The task: find one of 10 crystals that contain zinc whose band gap is 1.930 eV, within 0.100 eV. We calculate candidates one by one with r2SCAN in VASP. PBEsol provides the relaxed structures. The calculations here start from them.

For all candidates the mean atomic mass is known in advance. Here it is:

```
candidate    structure  mean atomic mass (u)
Zn2AuSbO4         P2/m                 64.19
Mg3ZnO4             Cm                 25.29
MgZnCu2        Heusler                 54.19
Mg4ZnSb           R-3m                 47.39
Zn3SeS2           P3m1                 56.54
ZnHg3TeSe2S         Pm                123.09
ZnNiAuRh         F-43m                105.99
Zn2Sb           P4/nmm                 84.17
Zn3Be2Se2S3        R3m                 46.83
ZnSO4            F-43m                 26.91
```

For crystals that contain zinc, earlier results link the two properties: when the mean atomic mass is higher, the band gap is mostly smaller. We choose candidates with this in mind.

1. The first candidate is Mg3ZnO4. Its band gap comes out as 2.747 eV.
2. Above the target. Next comes Zn3Be2Se2S3, with a higher mean atomic mass of 46.83 u. It gives 2.677 eV.
3. The result lies above the target. The next candidate needs a higher mean atomic mass. We take Zn3SeS2 (56.54 u) and get 2.178 eV.
4. Fit a straight line to the last two results. The target sits at a mean atomic mass of about 61.37 u. Zn2AuSbO4, with 64.19 u, is the best match left and yields 0.329 eV.

Compare the remaining candidates with the range from 56.54 u to 64.19 u. The results so far and the search rule put the wanted mean atomic mass inside this range. No untried candidate lies inside it. The search therefore ends without a result. Of the crystals computed, Zn3SeS2 gives the closest value, 2.178 eV.